### Target volume per atom: a search among crystals of three elements

This memo tracks a search through 9 crystals of three elements for a volume per atom of 17.24 Å³, within 0.30 Å³. Each candidate is run separately with OFR2 in VASP.

The table gives the mean atomic mass of each candidate, which is known in advance.

| candidate | structure | mean atomic mass (u) |
|---|---|---|
| Bi2TeO2 | I4/mmm | 115.51 |
| MnInCo2 | Heusler | 71.91 |
| AlGa2Co2 | P-3m1 | 56.86 |
| Mg2NiO3 | Immm | 25.88 |
| B2PN | Pmn2_1 | 16.65 |
| V2InN | P6_3/mmc | 57.68 |
| Al4CuW | I4/mmm | 59.22 |
| HfWSi | Ima2 | 130.14 |
| ScPd2Sn | Heusler | 94.13 |

Among crystals of three elements, those with a higher mean atomic mass mostly have a larger volume per atom as well, judging by earlier results. That shapes which candidate we try.

The first candidate is Bi2TeO2, and its volume per atom comes out at 19.90 Å³. That is too high, so we move to a crystal with a lower mean atomic mass: MnInCo2, at 71.91 u. It gives 12.82 Å³. The straight line through the two most recent results hits the target at about 99.13 u in mean atomic mass. Nearest remaining is ScPd2Sn, at 94.13 u, giving 17.21 Å³. This crystal fits the requirement, which wraps up the search after three runs.